Among 10 crystals of three elements, a crystal with a band gap of 0.940 eV, within 0.200 eV, is sought. Each band gap comes from an mBJ calculation in VASP, done one candidate after another. The crystal structures had been relaxed with PBEsol before these calculations.

The mean atomic mass of each candidate is already known and is listed below.

```
candidate         structure  mean atomic mass (u)
GaAsO4               P3_121                  34.8
KNbO3      cubic perovskite                  36.0
NaYS2                  R-3m                  44.0
Mg2Zn3O5                R3m                  32.5
GaBAs2                 P3m1                  57.6
LaAsO4               I4_1/a                  46.3
InAlN2                 P3m1                  42.5
Zn4CdS5               I-4m2                  53.4
Y3Si6N11               P4bm                  29.5
LuPdSb         half-Heusler                 134.4
```

Earlier results for crystals of three elements show that those with a higher mean atomic mass mostly have a smaller band gap, and this guides the choice. The first candidate is Y3Si6N11, with a band gap of 4.150 eV. Too high. Next comes Zn4CdS5, whose mean atomic mass is higher at 53.4 u, and it gives 3.369 eV. From a linear estimate through the last two results, the target lies near a mean atomic mass of 127.7 u. The closest remaining candidate is LuPdSb, at 134.4 u, giving 0.186 eV. GaBAs2 follows, as its mean atomic mass of 57.6 u is lower and the last result was too low. The result is 0.656 eV. Across four runs, the search did not find the wanted crystal. Going by the results and the guiding rule, its mean atomic mass ought to be between 53.4 u and 57.6 u. None of the untried candidates is in that range. The closest result came from GaBAs2, at 0.656 eV.